A search over thickness of a film with (110) faces for a chosen minimum direct gap of MgO (rock salt)

The aim was to find the thickness of a film with (110) faces at which the minimum direct gap of MgO (rock salt) reached 3.741 eV, within 0.020 eV. This was done with HSE06@PBE calculations in GPAW 26.7.0. Prior to these calculations, PBEsol had been used to relax the crystal structures. Runs could be performed only at 4.5, 7.4, 10.4 and 13.4 Å.

The first run, at 7.4 Å, gave 3.530 eV.

The value was too low. Since one run alone did not show which way to go, a second run followed at 4.5 Å, giving 2.894 eV.

The last step had gone the wrong way, so the next run was made on the other side, at 13.4 Å. It gave 3.729 eV.

The search was therefore finished, having reached 3.741 eV within the tolerance.

The complete sequence of runs is summarised in the table that follows.

| thickness (Å) | minimum direct gap (eV) |
|---|---|
| 7.4 | 3.530 |
| 4.5 | 2.894 |
| 13.4 | 3.729 |